The volume per atom of crystals that contain indium and the search for a match

Among 8 crystals that contain indium, we seek one whose volume per atom is 27.14 Å³, within 0.40 Å³. Calculations with r2SCAN+D3(BJ)-ATM in the unnamed plane-wave code check the candidates one at a time. We already know the mean atomic mass of all candidates. Here it is.

```
candidate         mean atomic mass (u)
GaInSe2 (R3m)                     85.6
Al2InBP4 (R3m)                    37.9
InAs (wurtzite)                   94.9
In4C3 (R-3m)                      70.8
In4SbAs2P (Amm2)                  95.2
Al2InBAs4 (R3m)                   59.9
AlIn5As2P4 (Cm)                   72.9
Al2InBSb4 (R3m)                   83.3
```

Among crystals that contain indium, a higher mean atomic mass mostly goes with a larger volume per atom, according to earlier results. The search uses this to pick the next candidate.

First up is In4C3, with a volume per atom of 16.80 Å³. That is too low. So the next crystal should have a higher mean atomic mass. We pick In4SbAs2P, with 95.2 u. It gives 29.09 Å³. Fitting a straight line to the last two results gives a mean atomic mass of about 91.3 u. So InAs is next, at 94.9 u. Its result is 28.16 Å³. Too high. GaInSe2 has a lower mean atomic mass, namely 85.6 u, so it comes next. It gives 27.09 Å³. This is the crystal the search was looking for.